### Finding the biaxial strain in the (0001) plane that gives ReSnSeS3 (P3m1) a chosen mean nearest-neighbour distance

The aim is to find the biaxial strain in the (0001) plane at which ReSnSeS3 (P3m1) has a mean nearest-neighbour distance of 2.5186 Å, within 0.0010 Å. Each run is a PBE+D3(BJ) calculation in the unnamed code. Only -1.5, -0.75, 0, +0.75 and +1.5 % are possible as settings for the runs.

A first run at +1.5 % gives 2.5334 Å.

So far the result is too high. It is known that stretching a crystal usually moves its atoms apart. This points to 0 % as the next setting, which gives 2.5192 Å. That lies within the tolerance around the target of 2.5186 Å. The search stops here.